Searching films with (010) faces for a wanted density of states near the Fermi level

This search asks which of 10 films with (010) faces reaches a density of states near the Fermi level of 0.686 states/eV per atom, within 0.020 states/eV per atom. We use PBE in GPAW 26.7.0 and calculate one candidate at a time. We begin with what earlier calculations tell us: the mean nearest-neighbour distance of every candidate, shown in the table below.

```json
[
  {"candidate": "Ba2AlAs(010)", "crystal structure": "Amm2", "film": "12.7 Å", "mean nearest-neighbour distance (Å)": 3.05},
  {"candidate": "TaVSe4(010)", "crystal structure": "Cmmm", "film": "8.9 Å", "mean nearest-neighbour distance (Å)": 2.48},
  {"candidate": "VGeO4(010)", "crystal structure": "Cmmm", "film": "12.9 Å", "mean nearest-neighbour distance (Å)": 1.87},
  {"candidate": "TiTa2C3(010)", "crystal structure": "Immm", "film": "8.9 Å", "mean nearest-neighbour distance (Å)": 2.13},
  {"candidate": "ZrTa4C5(010)", "crystal structure": "Immm", "film": "9.0 Å", "mean nearest-neighbour distance (Å)": 2.17},
  {"candidate": "WMo(010)", "crystal structure": "Cmmm", "film": "6.8 Å", "mean nearest-neighbour distance (Å)": 2.69},
  {"candidate": "Zr2SiGe(010)", "crystal structure": "P2_1/m", "film": "3.9 Å", "mean nearest-neighbour distance (Å)": 2.63},
  {"candidate": "HfTi2N3(010)", "crystal structure": "Immm", "film": "6.5 Å", "mean nearest-neighbour distance (Å)": 2.11},
  {"candidate": "TiCrO4(010)", "crystal structure": "Cmmm", "film": "13.0 Å", "mean nearest-neighbour distance (Å)": 1.88},
  {"candidate": "Nb3AsP2(010)", "crystal structure": "Imm2", "film": "15.2 Å", "mean nearest-neighbour distance (Å)": 2.51}
]
```

For films with (010) faces, earlier results show that the mean nearest-neighbour distance and the density of states near the Fermi level mostly rise together, so that a larger mean nearest-neighbour distance goes with a higher density of states near the Fermi level. We used this trend to pick the next candidate. First we calculate Nb3AsP2(010), which gives 0.474 states/eV per atom. This is too low, so we next take a crystal with a larger mean nearest-neighbour distance: WMo(010), whose mean nearest-neighbour distance is 2.69 Å. It gives 0.908 states/eV per atom. A linear estimate from the last two results points to a mean nearest-neighbour distance of roughly 2.60 Å. Among the crystals not yet calculated, Zr2SiGe(010) is nearest at 2.63 Å, and we obtain 0.691 states/eV per atom. That matches the target of 0.686 states/eV per atom, and so this crystal is the one sought. The search took three runs in total.